# Finding the strain along [0001] under uniaxial stress that gives TiCo6SiGe5 (P6mm) its wanted volume per atom

This search asks at which strain along [0001] under uniaxial stress TiCo6SiGe5 (P6mm) reaches a volume per atom of 12.988 Å³, within 0.007 Å³. MACE 0.3.16 with MACE-MPA-0 supplies the values. Only the settings -0.75, 0, +0.75 and +1.5 % are available for a run, and the search stays within them.

A first run at 0 % returns 12.939 Å³. At this point the value is too low. The next run uses +1.5 %, because stretching a crystal usually gives it more volume, and it gives 13.036 Å³. The last two runs, joined by a straight line, point to about +0.76 %. At +0.75 %, the nearest available setting, we find 12.986 Å³. That is close enough to the target of 12.988 Å³, and the search ends here.